## CdCu2GeSe4 (I-42m): setting the density by changing the biaxial strain in the (110) plane

For CdCu2GeSe4 (I-42m), the biaxial strain in the (110) plane is changed until the density is 5.636 g/cm³, within 0.010 g/cm³. All runs are done with PBEsol in GPAW. Only the values -1.5, -0.75, 0, +0.75 and +1.5 % can be sampled in the calculations.

A first run at -1.5 % yields 5.835 g/cm³. The value is too high at this point. We moved to -0.75 %, since stretching a crystal usually lowers its density. The new value is 5.787 g/cm³. From a straight line through the last two points, the target lies at about +1.61 %. The run at +1.5 % gives 5.641 g/cm³. This meets the target of 5.636 g/cm³ within the tolerance. The search ends.